Using the biaxial strain in the (001) plane to reach a target in-plane stress for Zr3Ga2 (P4/mbm)

Suppose we need the in-plane stress of Zr3Ga2 (P4/mbm) to be 1.020 GPa, to within 0.090 GPa. At which biaxial strain in the (001) plane does that happen? Calculations with PBEsol in VASP 6.6.1 can tell us. For this question, the allowed settings are -1.5, -0.75, +0.75 and +1.5 %. A run at any other setting is not possible.

To begin, a run at +0.75 % yields 0.833 GPa. So far the value is too low. Since more stretching needs more tensile stress, the next setting should lie on the side this points to, so we try +1.5 %. It gives 1.258 GPa. Here no available setting hits the target. Between +0.75 % and +1.5 %, two neighbours, the results fall on either side of 1.020 GPa, and both miss the tolerance. The nearest result comes from +0.75 %: 0.833 GPa. A straight-line estimate puts the target at about +1.08 %.